## CdSe (wurtzite): matching a target volume per atom by varying the share of Se replaced by S

We searched for the share of Se replaced by S that gave CdSe (wurtzite) a volume per atom of 28.121 Å³, within 0.200 Å³. The calculations used PET-OMAD-S in UPET. The answer had to come from runs at 0, 16.7, 50, 83.3 and 100 %. Those were the only settings allowed.

We started at 16.7 %. The result was 27.557 Å³. The result fell short. We needed a second point, so we ran at 83.3 %. The value was 25.289 Å³. A linear estimate put the target at about 0 %. The next run used 0 %, the nearest setting. Result: 28.156 Å³. The target was 28.121 Å³, and this result fell within the tolerance. The search ended.